A search was made among 8 crystals of space group Imm2 for a minimum direct gap of 0.310 eV, within 0.060 eV, with each candidate calculated in turn using vdW-DF-cx in SIESTA 5.4.2. The table below gives the known mean atomic mass of each candidate.

```
candidate    mean atomic mass (u)
MgZn2O3                     33.84
Si5Sn                       43.19
MgHg4Te5                   146.47
ZnCd2SeS2                   72.22
Al2Ga2InP5                  46.31
Mg3Zn4Se4S3                 53.32
BeHg4Te5                   144.94
AlGa2Sb3                    88.62
```

Among crystals of space group Imm2, a higher mean atomic mass had been found mostly to go with a smaller minimum direct gap in earlier results. The search made use of this trend.

The search began with MgZn2O3, which gave a minimum direct gap of 1.571 eV.

To lower the result, a candidate with a higher mean atomic mass was selected, namely AlGa2Sb3 (88.62 u). It gave 0.317 eV.

With this result the search was complete, as the crystal met the target.